This section determines, by LDA calculations in ABINIT, the biaxial strain in the (0001) plane that brings the density of AlBN2 (P3m1) to 3.381 g/cm³ with a tolerance of 0.006 g/cm³. The set of permitted settings is limited to -0.75, 0, +0.75 and +1.5 %, and any run must use one of these.

Starting at 0 % yields 3.422 g/cm³.

It is known that stretching a crystal usually lowers its density. With the present value too high, the search therefore moves to +0.75 %, which returns 3.380 g/cm³.

With this the target of 3.381 g/cm³ is met to within tolerance, and no further runs are needed.